A minimum direct gap of 0.52 eV, to within 0.10 eV, is sought among 8 films that contain gallium. Each candidate in turn is calculated with PBE in VASP. The table below gives the mean nearest-neighbour distance of each candidate, taken from earlier calculations.

```json
[
  {"candidate": "Al3Ga2As5(11-20)", "crystal structure": "R3m", "film": "4.1 Å", "mean nearest-neighbour distance (Å)": 2.42},
  {"candidate": "Ga3Sb2As(11-20)", "crystal structure": "P3m1", "film": "6.4 Å", "mean nearest-neighbour distance (Å)": 2.59},
  {"candidate": "Al2GaBiO6(0001)", "crystal structure": "–", "film": "9 Å, Bi at the surface", "mean nearest-neighbour distance (Å)": 1.92},
  {"candidate": "MgScGaO4(11-20)", "crystal structure": "R3m", "film": "5.0 Å", "mean nearest-neighbour distance (Å)": 1.94},
  {"candidate": "AlGa2P2N(100)", "crystal structure": "Imm2", "film": "5.5 Å", "mean nearest-neighbour distance (Å)": 2.13},
  {"candidate": "Al2GaSb3(010)", "crystal structure": "Imm2", "film": "19.8 Å", "mean nearest-neighbour distance (Å)": 2.69},
  {"candidate": "AlGa2P3(11-20)", "crystal structure": "P3m1", "film": "3.9 Å", "mean nearest-neighbour distance (Å)": 2.30},
  {"candidate": "Ga3SbP2(010)", "crystal structure": "Imm2", "film": "12.2 Å", "mean nearest-neighbour distance (Å)": 2.43}
]
```

The choice is guided by earlier results for films that contain gallium: within that group, those with a larger mean nearest-neighbour distance mostly show a smaller minimum direct gap.

The first calculation, for MgScGaO4(11-20), yields 2.99 eV.

Since the result exceeds the target, Ga3SbP2(010) is chosen next for its larger mean nearest-neighbour distance of 2.43 Å. Its value is 0.67 eV.

The value is too high. A crystal with a larger mean nearest-neighbour distance is taken next, Ga3Sb2As(11-20) (2.59 Å), and gives 0.54 eV.

With 0.54 eV, Ga3Sb2As(11-20) meets the target of 0.52 eV, after three runs.